## Finding the biaxial strain in the (010) plane at which Sr2Mn2O5 (Pbam) reaches a target mean nearest-neighbour distance

The task is to find the biaxial strain in the (010) plane at which Sr2Mn2O5 (Pbam) has a mean nearest-neighbour distance of 2.089 Å, to within 0.001 Å. Each run uses MACE-MPA-0 in MACE. Runs can only be done at -1.5, -0.75, 0, +0.75 and +1.5 %. Nothing in between is available.

The search begins at 0 %, with a result of 2.086 Å. The value so far is too low. Since stretching a crystal usually moves its atoms apart, the next run moves to +1.5 %, which gives 2.095 Å. A straight line through the two latest runs crosses the target at about +0.50 %. The run at +0.75 %, nearest to this, gives 2.090 Å. That is close enough to the target of 2.089 Å, so the search stops here after three runs.

All runs from this section appear below in the order of calculation.

| strain (%) | mean nearest-neighbour distance (Å) |
|---|---|
| 0 | 2.086 |
| 1.5 | 2.095 |
| 0.75 | 2.090 |